We sought which of 9 crystals of space group Cm has a density of 7.06 g/cm³, within 0.20 g/cm³, calculating the density one candidate at a time with PBE+D3(BJ) in the unnamed plane-wave code. For every candidate, the mean atomic mass was available beforehand and is given below.

| candidate | mean atomic mass (u) |
|---|---|
| Al8Se7S | 50.04 |
| NbVSnS6 | 50.55 |
| Zr3Se5S | 77.84 |
| Bi3SbTe6 | 151.43 |
| In3BiTe5Se | 127.04 |
| Be2IBr3 | 64.11 |
| Sn2SeS3 | 68.76 |
| Ga3Tl3TeSe5 | 112.06 |
| WMoO4 | 57.30 |

Among crystals of space group Cm, a higher mean atomic mass has mostly gone with a higher density in earlier results, and the choice of candidates is guided by this.

The search starts with Al8Se7S, which yields a density of 3.44 g/cm³. The value lies below the target, and the next candidate, In3BiTe5Se, has a higher mean atomic mass of 127.04 u. It yields 7.04 g/cm³. In3BiTe5Se reaches 7.04 g/cm³ and thus meets the target, after a total of two runs.